Target: a lattice parameter a of 5.700 Å for Zr2TiPb3O9 (Cmmm), within 0.006 Å. Setting varied: pressure. Method: PET-OMAD-S in UPET. Keep in mind that the calculations are available at 0, 3, 6 and 12 GPa and at no other settings.

We start at 3 GPa. This gives 5.732 Å. At this point the result is too high. It is known that pressure usually shortens the lattice parameters. Following that, the next run uses 6 GPa, and the value there is 5.698 Å.

This is acceptably close to the target of 5.700 Å, so the search is complete. An interpolation between the runs places an exact 5.700 Å at about 5.82 GPa.